Adjusting biaxial strain in the (001) plane to reach a set volume per atom for TiS3 (P2_1/m)

Calculations with r2SCAN+rVV10 in VASP are used to find the biaxial strain in the (001) plane at which the volume per atom of TiS3 (P2_1/m) equals 18.861 Å³ to within 0.040 Å³. No settings other than -1, 0, +1 and +2 % can be run.

The initial calculation is made at 0 % and returns 18.557 Å³. The result so far is too low, and stretching a crystal usually gives it more volume. On that basis the search continues with +2 %, which returns 19.119 Å³. A straight line through the two latest points meets the target near +1.1 %, so +1 % is chosen. Result: 18.839 Å³. That meets the target of 18.861 Å³ within the set tolerance, so no further runs are needed.